### Which of the crystals of three elements has the wanted maximum zone-centre phonon frequency without LO shift

Which of 11 crystals of three elements has a maximum zone-centre phonon frequency without LO shift of 179.8 cm⁻¹, within 20.0 cm⁻¹? The maximum zone-centre phonon frequency without LO shift is calculated with PET-OMat-S in UPET, one candidate at a time.

For each candidate the mean nearest-neighbour distance is already known from earlier calculations:

| candidate | structure | mean nearest-neighbour distance (Å) |
|---|---|---|
| Ni7PtSi8 | Cm | 2.3020 |
| MnCoRu2 | P3m1 | 2.4828 |
| Li2InSb | P4/mmm | 2.9808 |
| In4AgAu | P4/mmm | 2.9054 |
| Co4NiSi10 | C2/m | 2.3104 |
| ZrAlN2 | P-3m1 | 2.1574 |
| AlAgTe2 | P-4m2 | 2.7094 |
| Cd2BiCl | P-6m2 | 2.9636 |
| YAlN2 | Pm | 2.0981 |
| TaNbN2 | Pm | 2.0852 |
| Mn4Al5Co | P4/mmm | 2.5701 |

For crystals of three elements, earlier results show that mean nearest-neighbour distance and maximum zone-centre phonon frequency without LO shift mostly move in opposite directions: a larger mean nearest-neighbour distance usually means a lower maximum zone-centre phonon frequency without LO shift. The choice follows from this.

Our first choice is TaNbN2, and its maximum zone-centre phonon frequency without LO shift is 662.4 cm⁻¹.

The result is above the target. We therefore turn to a crystal with a larger mean nearest-neighbour distance, namely In4AgAu (2.9054 Å), and obtain 132.8 cm⁻¹.

Too low. A smaller mean nearest-neighbour distance should help, so the next candidate is AlAgTe2, with a mean nearest-neighbour distance of 2.7094 Å. It gives 327.7 cm⁻¹.

We can now state the result of the search. Based on what has been computed and on the rule that directed the choices, the mean nearest-neighbour distance we are looking for lies between 2.7094 Å and 2.9054 Å. No untried candidate falls within these limits. The closest result remains that of In4AgAu, at 132.8 cm⁻¹.